Crystals that contain bromine with a target maximum zone-centre phonon frequency without LO shift: a computational search

A crystal with a maximum zone-centre phonon frequency without LO shift of 193.1 cm⁻¹ within 10.0 cm⁻¹ is sought among 14 crystals that contain bromine. The calculations, performed one candidate at a time, employ r2SCAN in the unnamed code.

For each candidate, the volume per atom has been determined in earlier calculations. These values are collected below.

```
candidate           volume per atom (Å³)
LaSc2S4Br (P4/mmm)                 29.51
InSb2BrO4 (P4/mmm)                 15.84
Na3CuBr4 (P-43m)                   31.24
AcBr3 (P6_3/m)                     34.27
CsMgBr3 (P6_3/mmc)                 33.28
NbGaBr6 (R-3)                      31.65
Cd3Br2Cl2F2 (Fmmm)                 28.56
Rb2SiI5Br (I4mm)                   39.89
LiCuIBr (P3m1)                     26.73
Cs2BrF (R-3m)                      36.28
LiCuBrCl (P3m1)                    21.51
Cs2IBr (R-3m)                      53.74
PaBr4 (I4_1/amd)                   32.17
Na4LiBr5 (I4/mmm)                  25.29
```

For crystals that contain bromine, prior data suggest that the volume per atom and the maximum zone-centre phonon frequency without LO shift move in opposite directions: a larger volume per atom mostly coincides with a lower maximum zone-centre phonon frequency without LO shift. This relation is used to guide the search.

Calculation of the maximum zone-centre phonon frequency without LO shift of LiCuIBr, the first candidate, gives 289.8 cm⁻¹. With the result too high, PaBr4 is selected for its larger volume per atom (32.17 Å³). Its calculated value is 198.2 cm⁻¹. This crystal is therefore the one sought, and the search ends after two runs.